## The estimated Vickers hardness of crystals of three elements: finding a suitable crystal

Our task is to find, among 12 crystals of three elements, a crystal whose estimated Vickers hardness equals 4.15 GPa within 0.40 GPa. Calculations with PET-MAD-S 1.6 in UPET 0.3.1 are carried out for one candidate at a time. The mean nearest-neighbour distance of each candidate is known from earlier calculations and is listed in the following table.

| candidate | mean nearest-neighbour distance (Å) |
|---|---|
| Si3SnC4 (Pmm2) | 1.9204 |
| In2SbP (R3m) | 2.6255 |
| Si5Ge2Sn5 (Pmm2) | 2.5349 |
| Ga2InP3 (P3m1) | 2.3865 |
| Si5SnN8 (Pm) | 1.7487 |
| GaIn2P3 (P3m1) | 2.4546 |
| Al5In3P8 (P3m1) | 2.4119 |
| Ge5SnN8 (I-4) | 1.8519 |
| In4AsP3 (P3m1) | 2.5677 |
| Si4GeSn5 (R3m) | 2.5633 |
| Ga2SbP (P-4m2) | 2.4683 |
| Al2In3P5 (Imm2) | 2.4335 |

The choice is guided by a tendency seen in earlier results for crystals of three elements: a larger mean nearest-neighbour distance mostly goes with a lower estimated Vickers hardness. For Si5SnN8, the first candidate, the estimated Vickers hardness is found to be 14.36 GPa. Since the value is too high, the next candidate should have a larger mean nearest-neighbour distance. We choose Ga2InP3 (2.3865 Å), which gives 6.28 GPa. Joining the last two results by a straight line, we expect the target at a mean nearest-neighbour distance of roughly 2.5546 Å. Among the candidates left, Si4GeSn5 (2.5633 Å) is nearest, and its result is 3.99 GPa. The value is within the tolerance of the target, and this crystal is the one sought.